We want the pressure at which the density of AgAuSb2 (Cmmm) comes to 11.088 g/cm³, give or take 0.030 g/cm³, and we are finding it with LDA in VASP. We can carry out the calculations at 0, 1.5, 3 and 4.5 GPa, and at no other settings.

Starting from 0 GPa, we get 10.572 g/cm³. Our current value is too low, and pressure raises the density. That tells us which side to search, so the next setting was 3 GPa, giving 10.934 g/cm³. The linear estimate from the two most recent runs is about 4.3 GPa, so we went to the nearest available setting, 4.5 GPa. That gives 11.107 g/cm³. This is close enough to the target of 11.088 g/cm³, and we stop after three runs.